Screening crystals of three elements for a given volume per atom

Using GFN1-xTB in tblite 0.8.0, calculate the volume per atom of 17 crystals of three elements one by one until one comes to 21.24 Å³ within 0.60 Å³.

The mean atomic mass of each candidate is already known:

| candidate | mean atomic mass (u) |
|---|---|
| B4As3N (P-43m) | 35.25 |
| Si5GeSn2 (Cm) | 56.31 |
| AlGa4As5 (I-4) | 68.05 |
| AlB7P8 (P-6m2) | 21.90 |
| Al3AsP2 (Pmn2_1) | 36.30 |
| Ga3InO6 (Cm) | 42.00 |
| B2PN (I-42d) | 16.65 |
| Si4GeSn (I-4m2) | 50.61 |
| B6AsP5 (Cm) | 24.55 |
| Si6SnC (R3m) | 37.40 |
| Al5As2P3 (R3m) | 37.77 |
| Si7Ge4Sn3 (Cm) | 60.23 |
| W2SeS3 (P2_1/m) | 90.47 |
| Ti2VC3 (Immm) | 30.45 |
| Si5GeSn2 (Pm) | 56.31 |
| WSeS (C2/m) | 98.29 |
| Ag2BrCl (P-4m2) | 82.77 |

Earlier results for crystals of three elements show that those with a higher mean atomic mass mostly have a larger volume per atom. Used this to choose the next candidate.

Began with Ag2BrCl and got 29.64 Å³. The value is too high, so the next pick has a lower mean atomic mass. Si4GeSn, with 50.61 u, gives 23.78 Å³. From a linear estimate the target should lie at a mean atomic mass of about 36.67 u. The nearest candidate still untried is Al3AsP2, at 36.30 u, which gives 21.46 Å³. Match found: this is the crystal that was looked for. Search closed.